Of 15 crystals that contain silicon, the one whose refractive index equals 2.431 to within 0.030 is to be identified. Calculations are done singly, with PBEsol using the unnamed plane-wave code. The candidates and their band gap, as obtained in earlier calculations, are as follows.

```
candidate          band gap (eV)
SiS2 (C222_1)              2.495
Mg4SiGeSn2N8 (P1)          2.038
ZrHfSi3GeN8 (Pm)           2.189
YScSi2O7 (C2)              4.750
ZrSi5N8 (R-3m)             1.495
HfSiSn2O8 (Cmmm)           2.174
HfSi3O8 (C222)             4.755
HfSi7C8 (Pm)               1.690
Sr2SiO4 (I4/mmm)           4.152
Si3SnO8 (C2/m)             3.355
SiGeSn2O8 (C2)             2.689
SiGe5N8 (R-3m)             2.127
TiSiO4 (P2_1/c)            1.488
SiO2 (P6_522)              5.737
Zn4Si3GeO12 (R3)           3.082
```

In earlier work on crystals that contain silicon, crystals with a larger band gap have mostly shown a lower refractive index. The next candidate is chosen with this in mind.

1. For HfSiSn2O8, the first candidate, the calculation gave 2.115.
2. The result falls short of the target. The next candidate is therefore TiSiO4, whose band gap is smaller at 1.488 eV. Its result was 2.430.

This identifies the crystal in question, and no further candidates were examined.